# WSiSn2O8 (R3m): the volume per atom as a function of the pressure

For WSiSn2O8 (R3m), the volume per atom is to be brought to 26.316 Å³, within 0.040 Å³, by varying the pressure. Calculations with r2SCAN in VASP 6.6.1 supply the values. Runs can be performed at 0, 0.5, 1 and 2 GPa and at no other settings.

A first calculation at 1 GPa yields 26.128 Å³. The current result is too low, and pressure lowers the volume per atom. This points to 0 GPa as the next setting. The run there gives 26.517 Å³. A linear estimate from the last two results puts the target near 0.52 GPa. The closest setting available, 0.5 GPa, gives 26.324 Å³. This meets the tolerance. The search is complete.